# The formation energy of crystals of space group Pmm2 that contain bromine and a search for a set value

The task is to find, among 11 crystals of space group Pmm2 that contain bromine, a crystal whose formation energy is −0.663 eV/atom within 0.040 eV/atom. Each candidate is calculated in turn with PBE+D3(BJ), using VASP.

From earlier calculations, the candidates have the following volumes per atom:

```
candidate   volume per atom (Å³)
In2BrClO2                 20.787
Hf2BrN2Cl                 20.061
Zr2BrN2Cl                 20.477
ScNbBr2N2                 19.860
Ti2BrN2Cl                 17.287
LaVBr2N2                  20.938
CdHg3Br8                  33.201
CdHg3I5Br3                37.612
Ti2IBrN2                  19.244
MgCdI2Br2                 35.779
ZnCdI2Br2                 34.142
```

Among crystals of space group Pmm2 that contain bromine, a larger volume per atom mostly goes with a higher formation energy, as earlier results show. The search uses this to pick candidates.

The first candidate is ScNbBr2N2, with a formation energy of −1.490 eV/atom. The value falls short of the target. A crystal with a larger volume per atom is next, MgCdI2Br2 with 35.779 Å³, and it gives −1.175 eV/atom. Too low, so we move to a larger volume per atom. For CdHg3I5Br3, with 37.612 Å³, the result is −0.663 eV/atom. The match is within the tolerance, so the search over crystals is complete.